We searched 13 crystals of space group P3m1 for a crystal whose effective electron mass equals 0.53 mₑ to within 0.03 mₑ, calculating one candidate at a time with r2SCAN in the unnamed plane-wave code. The band gap of each candidate, known from earlier calculations, is listed below.

```
candidate   band gap (eV)
Zn3Te2S              0.86
Mg3Zn2CdO6           1.24
TiSiSn2O8            3.77
Al5GaAs3P3           1.69
Al3As2P              1.74
MgZnHgTe3            0.76
ZnGeO2               0.45
MgCdS2               2.49
Zn3CdTe3Se           0.70
La2Y2Al2O9           2.48
Rb2KTa3O9            2.83
ZnHgS2               0.65
Cd2PbSe3             1.28
```

The choice was guided by earlier results for crystals of space group P3m1, in which a larger band gap mostly went with a larger effective electron mass.

The initial candidate, Mg3Zn2CdO6, gave an effective electron mass of 0.35 mₑ. The next candidate, Al3As2P, was chosen for its larger band gap of 1.74 eV, because the previous value was too low. It gave 0.32 mₑ. For Al3As2P, the value moved away from the target in spite of the rule of thumb. Other factors besides the band gap evidently played a role, and further candidates were calculated. The next candidate, Rb2KTa3O9, was chosen for its larger band gap of 2.83 eV, because the previous value was too low. It gave 0.53 mₑ. With this result, the crystal that was looked for had been found.